Here we search among 13 crystals of space group Fm-3m for a density of 4.64 g/cm³. A result within 0.20 g/cm³ counts as a match. We calculate the candidates one after another with PBEsol in Quantum ESPRESSO. The table below lists the mean atomic mass of each candidate, which is already known:

```
candidate	mean atomic mass (u)
Cs2SnBr6	95.99
Cs2MnTlCl6	73.78
BaSrTa2O6	68.28
Li3La	39.93
Cs2GePbI6	130.71
Ta3Au	184.95
Cs2SiF6	45.32
K2NiF6	27.88
K2HgBiF6	60.18
NaLi3	10.95
Rb2KBiF6	53.30
Ba2MgWS6	67.52
Sr2GaBiO6	54.99
```

Among crystals of space group Fm-3m, a higher mean atomic mass mostly goes together with a higher density, as earlier results show. This gives us a useful hint for choosing the next candidate. To begin, we calculate K2NiF6 and obtain a density of 3.18 g/cm³. Too low. So the next pick has a higher mean atomic mass. Cs2SiF6, with 45.32 u, gives 3.92 g/cm³. The last two results define a straight line, and that line meets the target at a mean atomic mass of about 62.29 u. Of the remaining candidates, K2HgBiF6, with 60.18 u, is the best match. It gives 4.75 g/cm³. We can stop here: this crystal meets the target of 4.64 g/cm³.